Searching crystals that contain palladium for a chosen net spin moment per atom

Our task is to find a crystal. It should have a net spin moment per atom of 1.6 μB, within 0.1 μB. The candidates are 9 crystals that contain palladium, and we calculate them one by one with PBE in FLEUR.

Before we start, let us look at what is known. Earlier calculations provide the density of states near the Fermi level of each candidate. The table lists them.

| candidate | structure | DOS within 0.2 eV of the Fermi level (states/eV per atom) |
|---|---|---|
| MnCoNi3Pd3 | P-4m2 | 1.08 |
| MnFeNiPd | Pmmm | 1.03 |
| PdMoSi | half-Heusler | 0.74 |
| Co2Pd | P6_3/mmc | 1.22 |
| FePdIr6 | P4/mmm | 1.35 |
| Fe3Pd2 | I4/mmm | 0.69 |
| Ni3Pd | Pmmm | 1.68 |
| Mn5Pd3Pt2 | P2/m | 0.41 |
| FePd3 | I4/mmm | 0.71 |

Here is a useful pattern from earlier results. Among crystals that contain palladium, the net spin moment per atom is mostly smaller when the density of states near the Fermi level is higher. This guides the search. We start with Fe3Pd2. The calculation gives 1.8 μB. The value lies above the target. The next candidate should have a higher density of states near the Fermi level. PdMoSi has 0.74 states/eV per atom, and it gives 0.6 μB. The result is below what we want. We turn to FePd3, which has a lower density of states near the Fermi level of 0.71 states/eV per atom. Its calculation gives 1.0 μB. This search ends without finding the wanted crystal. The results so far narrow the density of states near the Fermi level down to a range. The search rule narrows it in the same way. That range runs from 0.69 states/eV per atom to 0.71 states/eV per atom. No untried candidate has a density of states near the Fermi level inside it. The closest we came was Fe3Pd2, at 1.8 μB.